I want the pressure at which LiAuO (Fddd) has a lattice parameter a of 7.6296 Å, to within 0.0060 Å. The runs are PBE calculations in the unnamed plane-wave code. I can only run the calculations at 0, 5, 10, 15 and 20 GPa.

The first setting I try is 15 GPa. Result: 7.6620 Å. That is too high, and one run does not tell me which way to move, so I try 5 GPa next. It gives 7.5994 Å.

From a straight line through the last two runs the target should lie at about 9.8 GPa. At 10 GPa, the closest I can use, I get 7.6299 Å. The result matches the target of 7.6296 Å closely enough, so I end the search.